A search among crystals that contain tungsten for a chosen formation energy

In this section I look among 15 crystals that contain tungsten for one whose formation energy is −0.9272 eV/atom, to within 0.0400 eV/atom. Each candidate was calculated in turn with PBE, using VASP.

From earlier calculations, the volume per atom of each candidate is already known. I list these values in the following table.

| candidate | structure | volume per atom (Å³) |
|---|---|---|
| FeCoW4B4 | C2/m | 10.4 |
| Al12W | Im-3 | 16.8 |
| Ti2NbRu4W | Pmmm | 15.0 |
| AlFe2W | Heusler | 12.5 |
| PtWSi | Pnma | 14.7 |
| NbW2CN2 | P3m1 | 10.7 |
| WC3O8 | C2 | 9.7 |
| Nb3W4 | Cm | 16.8 |
| Hf9FeW4 | P6_3/mmc | 19.8 |
| ZrW2C3 | P-3m1 | 11.2 |
| HfIr2WO8 | Pmmm | 11.6 |
| Co7Ni6W13 | R-3m | 13.1 |
| NbV2WSi8 | Pmmm | 13.5 |
| TaNiWMo | F-43m | 15.3 |
| CrWO2 | P-6 | 11.1 |

Among crystals that contain tungsten, a larger volume per atom has mostly gone together with a higher formation energy in earlier results, and I let this guide my choice. I began with TaNiWMo, for which the formation energy comes out as 0.0734 eV/atom. Too high. The next choice is therefore WC3O8, with a smaller volume per atom of 9.7 Å³. Its result is −0.9548 eV/atom. The search is over: this is the crystal that meets the target of −0.9272 eV/atom.